We seek the strain along [111] under uniaxial stress at which BeTe (zinc blende) has a mean nearest-neighbour distance of 2.4289 Å. A deviation of 0.0004 Å is accepted. The mean nearest-neighbour distance is calculated with PBEsol, using Quantum ESPRESSO 7.5. Calculations are available only at the following settings: -1, -0.5, 0, +0.5 and +1 %.

The first setting is -1 %. It gives 2.4139 Å. The current value is too low. We recall that stretching a crystal usually moves its atoms apart. This points to 0 % as the next setting, and the calculation gives 2.4280 Å. Progress was made, but not enough. Moving further, to +0.5 %, we obtain 2.4291 Å. This is within the tolerance. No further run is needed. An interpolation between the runs places the exact value of 2.4289 Å at about +0.409 %.